**Finding the biaxial strain in the (100) plane at which SiO2 (Pccn) reaches a target minimum direct gap**

This part of the report searches for the biaxial strain in the (100) plane that gives SiO2 (Pccn) a minimum direct gap of 6.29 eV, within 0.01 eV, based on calculations with rSCAN in GPAW. The crystal structures used here had already been relaxed with r2SCAN before these calculations were carried out. Only the settings 0, +1, +2 and +3 % were available for the runs.

The search begins at 0 %, where the result is 6.36 eV.

Run one used an end setting and came out too high. That leaves settings on one side only. Next is +2 %, which gives 6.21 eV.

A linear estimate from the last two runs puts the target near +0.9 %, so I chose the nearest available setting, +1 %, where the result is 6.30 eV.

This is close enough to the target of 6.29 eV, so the search ended after three runs.